This section identifies which of 11 crystals of three elements has a longitudinal speed of sound of 2.93 km/s, within 0.20 km/s. The longitudinal speed of sound is calculated for one candidate at a time with MACE-MPA-0 in MACE. Values of mean nearest-neighbour distance for the candidates, obtained in earlier calculations, are collected in the table below.

```
candidate         structure  mean nearest-neighbour distance (Å)
TiVO4            P2_12_12_1                               1.8570
NbVMo2               P4/mmm                               2.7403
CsPbBr3    cubic perovskite                               3.2555
Zr5Bi3P            P6_3/mcm                               2.8560
Si6SnPb               P-42m                               2.4634
ScGa3O6               P-3m1                               1.9801
LiAgGe             P6_3/mmc                               2.7112
Fe2CoNi                P2/m                               2.5060
Al2GaN3              Cmc2_1                               1.9116
Al2CoRh                Imm2                               2.5004
MnFe2Co                R-3m                               2.4847
```

For crystals of three elements, previous results show a lower longitudinal speed of sound in most cases where the mean nearest-neighbour distance is larger. This relation directs the search.

The first candidate is Al2CoRh, with a longitudinal speed of sound of 6.90 km/s. This is too high, so a crystal with a larger mean nearest-neighbour distance is taken next: Zr5Bi3P, whose mean nearest-neighbour distance is 2.8560 Å. It gives 4.54 km/s. Following a straight line through the two most recent results leads to a mean nearest-neighbour distance near 3.0986 Å. The next candidate is therefore CsPbBr3, at 3.2555 Å, giving 2.67 km/s. The search ended without a match. The results so far and the rule that guided the search place the wanted crystal at a mean nearest-neighbour distance between 2.8560 Å and 3.2555 Å, but none of the untried candidates lies in that range. The closest result was that of CsPbBr3, at 2.67 km/s.